Calculations with PBEsol in GPAW are run on 10 crystals of space group P3m1, one after the other, until one has a minimum direct gap of 0.310 eV within 0.050 eV.

The formation energy of each candidate is known from earlier calculations:

\begin{tabular}{lr}
\hline
candidate & formation energy (eV/atom) \\
\hline
MgHg2S3 & -0.62 \\
MgCd2S3 & -0.90 \\
Mg3HgSeS3 & -1.07 \\
MgZn2S3 & -1.01 \\
MgCdHgS3 & -0.76 \\
CaZnTeSe & -1.01 \\
ZnCd5SeS5 & -0.64 \\
CaZnHgS3 & -0.90 \\
Mg3Zn3Te5Se & -0.61 \\
Zn6Te2SeS3 & -0.60 \\
\hline
\end{tabular}

For crystals of space group P3m1, a higher formation energy mostly goes with a smaller minimum direct gap. The choice of candidate follows this.

The first candidate is Mg3HgSeS3. Its minimum direct gap comes out at 1.274 eV. The result exceeds the target. We move to MgCdHgS3, with a higher formation energy of -0.76 eV/atom, and get 0.739 eV. The value is above the target, so we pick a higher formation energy. MgHg2S3 has -0.62 eV/atom and gives 0.273 eV. This crystal matches the target. No further candidates are needed.